For Li2CuSb (F-43m), we look for the strain along [111] under uniaxial stress at which the uniaxial stress equals 1.6 GPa within a tolerance of 0.3 GPa. The answer is found by running PBEsol calculations in VASP 6.6.1 at several settings. Calculations in this data set can be run only at -2, -1, +1 and +2 %, and no intermediate settings are available.

At -1 %, the starting point, the calculation yields -1.5 GPa. The value so far was too low, and since more stretching needs more tensile stress, the search moved to +2 %, which gave 2.6 GPa. A straight line through the last two runs reaches the target at about +1.3 %. The nearest available setting is +1 %, and the run there gives 1.4 GPa. That result lies close enough to the target of 1.6 GPa, and no further runs were needed.